So, for P (R-3m): which pressure brings its minimum direct gap to 2.476 eV, to within 0.100 eV? We'll work it out with r2SCAN, using VASP 6.6.1. The structures themselves were relaxed beforehand with HSE06+D3. We can only run it at 0, 2, 4 and 6 GPa, so those are the settings to pick from.

We start at 4 GPa and get 1.908 eV. The value is below the target, but one run doesn't tell us which way to move. At 0 GPa we get 3.539 eV. A straight line through the last two runs hits the target at about 2.6 GPa. The nearest setting we can use is 2 GPa, which gives 2.508 eV. This result meets the target within the tolerance, and with three runs made, we're finished.

Putting all of those runs in one place, in order, gives the following table.

| pressure (GPa) | minimum direct gap (eV) |
|---|---|
| 4 | 1.908 |
| 0 | 3.539 |
| 2 | 2.508 |